Here we search for the thickness of a film with (100) faces that gives AlInAsP (Pmn2_1) an ionisation energy of 5.34 eV, with a tolerance of 0.01 eV, by running WC calculations in GPAW. Before these calculations, the crystal structures had been relaxed with a different method, r2SCAN. Runs are available at 4.1, 6.1, 8.2 and 10.2 Å and at no other settings.

Our starting point is 6.1 Å, which gives 5.43 eV. Since the value is too high and one run gives no direction, we probe at 10.2 Å. This gives 5.35 eV. That is within the tolerance, and no further runs are needed.